Finding the strain along [100] under uniaxial stress that gives TaP (I4_1md) a set volume per atom

Goal: a volume per atom of 15.59 Å³ ± 0.01 Å³ for TaP (I4_1md), by varying the strain along [100] under uniaxial stress. Calculations: r2SCAN, VASP 6.6.1. The available settings are -4.5, -3, -1.5 and 0 %, and no others.

At -4.5 %: 15.49 Å³.

The value is too low. Since stretching a crystal usually gives it more volume, the next setting is -3 %, which gives 15.59 Å³. The target of 15.59 Å³ is met within the tolerance, and the search stops here.